Among 10 crystals of space group Pna2_1, the aim was to find one whose band gap is 6.3 eV, give or take 0.3 eV. Each candidate was calculated in turn with PBE, using CP2K. Here are the mean nearest-neighbour distances of the candidates, as known from previous calculations:

```
candidate  mean nearest-neighbour distance (Å)
GeO2                                    1.7696
SnO2                                    1.9723
CO2                                     1.3951
VWC                                     2.0367
CdP2                                    2.3228
TiWC                                    2.1045
GaInN2                                  2.0298
WMoC                                    2.0995
SiO2                                    1.6268
CdAs2                                   2.5307
```

Past results for crystals of space group Pna2_1 show the mean nearest-neighbour distance and band gap moving in opposite directions for the most part, with a larger mean nearest-neighbour distance generally meaning a smaller band gap. That shaped the order of the search.

The search began with VWC, giving 0.0 eV.

Too low, so I moved to a crystal with a smaller mean nearest-neighbour distance, namely CO2 (1.3951 Å), which gave 7.3 eV.

With the result too high, I turned to GeO2, which has a larger mean nearest-neighbour distance (1.7696 Å), and obtained 3.4 eV.

A straight line through the last two results puts the target at a mean nearest-neighbour distance of about 1.4911 Å. Of those left, SiO2 comes nearest with 1.6268 Å, and it gave 6.3 eV.

So this is the crystal in question, and the search ended after four runs.